# A target mean nearest-neighbour distance among crystals of space group Pmm2 that contain arsenic

Among 10 crystals of space group Pmm2 that contain arsenic, one with a mean nearest-neighbour distance of 2.506 Å is sought, within 0.005 Å. The candidates are calculated one by one with GFN1-xTB in tblite. The mean atomic mass is already known for each candidate. It is listed below.

| candidate | mean atomic mass (u) |
|---|---|
| Ga3InAs4 | 77.96 |
| Al6As4PN | 42.21 |
| In4AsP3 | 78.39 |
| Ga4AsP3 | 55.84 |
| Al4GaInAs4P2 | 54.51 |
| Ga3InSbAs3 | 83.81 |
| Al2GaInAsP3 | 50.79 |
| Al5GaAsP5 | 36.20 |
| Al8AsP7 | 31.72 |
| Ga4As3P | 66.83 |

Among crystals of space group Pmm2 that contain arsenic, a higher mean atomic mass usually goes with a larger mean nearest-neighbour distance. The search uses this to pick the next candidate.

The first crystal tried is Al2GaInAsP3, with a mean nearest-neighbour distance of 2.411 Å. The last result is too low. A higher mean atomic mass should help, so Ga4As3P (66.83 u) is calculated. It gives 2.471 Å. From a straight line through the last two results, the mean atomic mass should be about 76.19 u. Ga3InAs4, with 77.96 u, is the nearest one left. It gives 2.483 Å. This lies below the target. Next is Ga3InSbAs3, whose mean atomic mass is higher, at 83.81 u. Its result is 2.506 Å. The result is within the tolerance of the target. This crystal is the answer, found after four runs.